Which strain along [0001] under uniaxial stress gives LiInO2 (R-3m) a minimum direct gap of 2.388 eV, within 0.004 eV? Calculations with PBE+D3(BJ) in CP2K 2026.2 will tell us. Before guessing, remember that the setting can only be -1.5, -0.75, 0, +0.75 and +1.5 %, because those are the runs we are able to do.

Starting with -1.5 %, the result is 2.415 eV. Look at where we started: an end of the range, and the value was already too high. Only one direction is left, so we go to -0.75 %, which gives 2.413 eV. Still short of the target after that step, so the next run goes further, to 0 %. It gives 2.387 eV. Here the result is inside the tolerance, and the search is done after three runs. If we interpolate between the runs, we'd hit exactly 2.388 eV at roughly -0.029 %.

To keep track, the table below lists every run in the order we made them.

| strain (%) | minimum direct gap (eV) |
|---|---|
| -1.5 | 2.415 |
| -0.75 | 2.413 |
| 0 | 2.387 |